Goal: a minimum direct gap of 0.602 eV, within 0.100 eV. Candidates: 11 crystals of space group Pmn2_1. Method: PBE in VASP 6.6.1, one candidate per run. Each candidate has a known volume per atom from earlier calculations. See the table.

| candidate | volume per atom (Å³) |
|---|---|
| Sc2SnPbO6 | 12.9 |
| RuTeSe | 21.0 |
| OsTeSe | 21.3 |
| HfMoO5 | 14.5 |
| SrCaH4 | 13.4 |
| CdPbTe2 | 34.8 |
| TaNbSe5 | 37.1 |
| WSnO5 | 14.5 |
| MgPbF4 | 13.7 |
| Cs2InAuCl6 | 33.5 |
| Cs2InAuBr6 | 38.6 |

We choose by volume per atom. For crystals of space group Pmn2_1, a larger volume per atom has mostly gone with a smaller minimum direct gap. Start with MgPbF4. The result is 4.735 eV. That is too high. So a crystal with a larger volume per atom is next: TaNbSe5, with 37.1 Å³. It gives 0.673 eV. TaNbSe5 gives 0.673 eV, within the tolerance. Done after two runs.